### The minimum optical phonon frequency of TiAl (P4/mmm) as a function of biaxial strain in the (001) plane

At which biaxial strain in the (001) plane does the minimum optical phonon frequency of TiAl (P4/mmm) come to 264.71 cm⁻¹, to within 0.60 cm⁻¹? This question is addressed through PBEsol calculations carried out in GPAW. The runs are restricted to -3, -1.5, 0, +1.5 and +3 %, and no other settings are available.

The initial run was made at 0 % and produced 271.99 cm⁻¹. To determine the direction of change, given that the value is too high, a second run was made at +1.5 %. It produced 274.91 cm⁻¹.

A straight line through the last two runs reaches the target at about −3.7 %. The nearest available setting is −3 %, which gave 264.81 cm⁻¹. This lies within the tolerance of the target, and the search is concluded after three runs.